**Looking for the right maximum zone-centre phonon frequency without LO shift among crystals of space group P3m1**

Calculations with SevenNet-0 in SevenNet 0.13.0 are made one candidate at a time, to find which of 12 crystals of space group P3m1 has a maximum zone-centre phonon frequency without LO shift of 808 cm⁻¹, within 20 cm⁻¹.

As a starting point, here is the bulk modulus of each candidate from earlier calculations.

| candidate | bulk modulus (GPa) |
|---|---|
| MgAg | 56 |
| NbSi5C6 | 204 |
| TiNbC | 169 |
| ZrSi2C3 | 193 |
| Sn2PbTe2Se | 39 |
| AlInB2N4 | 178 |
| NaCoCuS2 | 43 |
| Zn2Cd2SeS3 | 57 |
| AlCuO2 | 117 |
| Al3SbAs2 | 59 |
| Al3AsP2 | 83 |
| AlGaIn2Sb4 | 40 |

Earlier results for crystals of space group P3m1 show that those with a higher bulk modulus mostly have a higher maximum zone-centre phonon frequency without LO shift as well, which helps guide the choice.

The first candidate is NbSi5C6, and its maximum zone-centre phonon frequency without LO shift comes out as 843 cm⁻¹.

Above the target, then. Next in line is ZrSi2C3, chosen for its lower bulk modulus of 193 GPa, and it gives 848 cm⁻¹.

Here ZrSi2C3 goes the wrong way, which shows that bulk modulus is not the whole story. The search continues. Since the value is above the target, AlInB2N4 follows, its bulk modulus of 178 GPa being lower. It returns 1203 cm⁻¹.

That result for AlInB2N4 does not fit the rule of thumb, showing that more than bulk modulus is at play. More candidates remain to be tried. Since the value is above the target, AlCuO2 follows, its bulk modulus of 117 GPa being lower. It returns 818 cm⁻¹.

This is the crystal the search was looking for, found after four runs.